An elastic constant C12 of 57.19 GPa, within 5.00 GPa, is sought among 13 elemental crystals. For this purpose, the candidates are calculated individually with MACE 0.3.16 at the MACE-MPA-0 level.

Values of volume per atom from earlier calculations are given below for all candidates.

| candidate | structure | volume per atom (Å³) |
|---|---|---|
| Cr | bcc | 11.8 |
| Sn | I4_1/amd | 28.4 |
| Zn | hcp | 15.2 |
| Mg | fcc | 22.9 |
| Na | bcc | 36.6 |
| Na | hcp | 36.5 |
| Te | Pm-3m | 32.6 |
| Cu | hcp | 12.0 |
| Ge | diamond | 23.4 |
| Ac | fcc | 45.2 |
| Ti | fcc | 17.4 |
| Au | fcc | 18.1 |
| Rh | fcc | 14.1 |

Candidates were chosen with reference to earlier results for elemental crystals, which show that a larger volume per atom mostly goes with a lower elastic constant C12.

1. The search is started with Sn, which gives 42.58 GPa.
2. With the result below the target, Ge is selected next for its smaller volume per atom of 23.4 Å³. This yields 54.01 GPa.

As this value lies within the tolerance of the target, the search among the crystals was concluded with this candidate.